This search runs through 14 crystals that contain hafnium, one calculation at a time, until one has a Debye temperature of 404 K, within 9 K. All calculations use PBEsol in the unnamed code.

The following table shows the mean atomic mass of each candidate, a property available before the search begins.

```json
[
  {"candidate": "MgHfAl2O6", "structure": "R3", "mean atomic mass (u)": 35.3},
  {"candidate": "Hf2CrCN2", "structure": "P3m1", "mean atomic mass (u)": 74.8},
  {"candidate": "HfCuN2", "structure": "I4_1/amd", "mean atomic mass (u)": 67.5},
  {"candidate": "HfNbSiC", "structure": "P4/mmm", "mean atomic mass (u)": 77.9},
  {"candidate": "HfTa3C4", "structure": "P4/mmm", "mean atomic mass (u)": 96.2},
  {"candidate": "HfMoSi4", "structure": "P4/mmm", "mean atomic mass (u)": 64.5},
  {"candidate": "HfTiAl4", "structure": "F-43m", "mean atomic mass (u)": 55.7},
  {"candidate": "HfNb2CN2", "structure": "P-3m1", "mean atomic mass (u)": 67.4},
  {"candidate": "HfTa3C4", "structure": "I4/mmm", "mean atomic mass (u)": 96.2},
  {"candidate": "YHf2B6", "structure": "R-3m", "mean atomic mass (u)": 56.7},
  {"candidate": "HfCo2", "structure": "cubic Laves", "mean atomic mass (u)": 98.8},
  {"candidate": "BaHfAs2", "structure": "R-3m", "mean atomic mass (u)": 116.4},
  {"candidate": "HfTiC", "structure": "R3m", "mean atomic mass (u)": 79.5},
  {"candidate": "HfMnN2", "structure": "P3m1", "mean atomic mass (u)": 65.4}
]
```

For crystals that contain hafnium, earlier results suggest a useful rule: where the mean atomic mass is higher, the Debye temperature is mostly lower. This helps decide which candidate to try.

We start with HfCuN2. Its Debye temperature is 432 K. Too high, so we move to a higher mean atomic mass. The choice is Hf2CrCN2, whose mean atomic mass is 74.8 u, and its result is 574 K. With Hf2CrCN2, the value went the wrong way despite the rule of thumb. Clearly the mean atomic mass is not the only factor, and the search continues. To bring the value down toward the target, we take HfTa3C4 (P4/mmm), with a higher mean atomic mass of 96.2 u. Its result is 578 K. Against expectation, the result for HfTa3C4 (P4/mmm) is further from the target than before. The mean atomic mass is only part of the story, and the search proceeds. To bring the value down toward the target, we take BaHfAs2, with a higher mean atomic mass of 116.4 u. Its result is 259 K. A straight line through the last two results puts the target at a mean atomic mass of about 107.2 u. Of the candidates left, HfCo2 comes nearest (98.8 u), and it gives 405 K. With 405 K, HfCo2 meets the target of 404 K. The search took five runs.